Among 12 crystals of three elements, we look for an effective electron mass of 0.271 mₑ within 0.020 mₑ, computing each candidate with r2SCAN in GPAW 26.7.0. For each candidate, the minimum direct gap is known from earlier calculations. The table lists these values.

```
candidate     structure  minimum direct gap (eV)
ZnCdO2            P-4m2                    0.341
Ge2SnO6            C222                    3.250
YNbO4              Cmmm                    2.904
MgHgS2              R3m                    1.197
Zn3HgSe4          P-4m2                    1.000
Ga3In2As5            Cm                    0.457
CaPbO3           I4/mcm                    0.594
LuNiSb     half-Heusler                    1.317
Na3BN2           P2_1/c                    2.364
NaInO2         P6_3/mmc                    1.373
CaZn5O6            P3m1                    1.232
ZnPbS2            P-4m2                    1.918
```

Earlier results indicate that, among crystals of three elements, the effective electron mass is mostly larger when the minimum direct gap is larger. We let this guide the search.

Candidate one is ZnCdO2, which yields 0.082 mₑ. The result lies below the target. We move to a larger minimum direct gap and choose Zn3HgSe4 (1.000 eV), which yields 0.092 mₑ. To raise the result, we pick ZnPbS2, whose minimum direct gap is larger at 1.918 eV. The calculation gives 0.356 mₑ. The last two results define a line that meets the target at a minimum direct gap of roughly 1.622 eV. We choose NaInO2, with 1.373 eV, and get 0.274 mₑ. The result lies within the tolerance. We take this crystal as the answer and end the search.